The task is to determine the thickness of a film with (10-10) faces that brings the band gap of ZnO (wurtzite) to 0.87 eV ± 0.02 eV, by calculations with PBEsol in GPAW 26.7.0. Runs can be performed at 5.6, 8.4, 11.2 and 14 Å and at no other settings.

Starting at 5.6 Å, the calculation returns 1.28 eV. A value too high at the extreme setting leaves settings on one side only. Of these, 11.2 Å comes next. Its result is 0.87 eV. The search ends here, after two runs. The result is within the tolerance.